The question here is which biaxial strain in the (001) plane brings the effective hole mass of RbKIBr (P4/mmm) to 1.516 mₑ within 0.007 mₑ. It is answered with PBE+D3 calculations in GPAW 26.7.0. The calculations used crystal structures that had been relaxed beforehand with PBE. The choice is limited to 0, +1.2, +2.4 and +3.6 %, because runs were possible only at these settings.

A first run at 0 % results in 1.469 mₑ. With the first run at the limit of the range and its value too low, only the settings on the far side were left to try. +1.2 % came next and gave 1.512 mₑ. The difference from the target is within the tolerance, and the search was complete after two runs.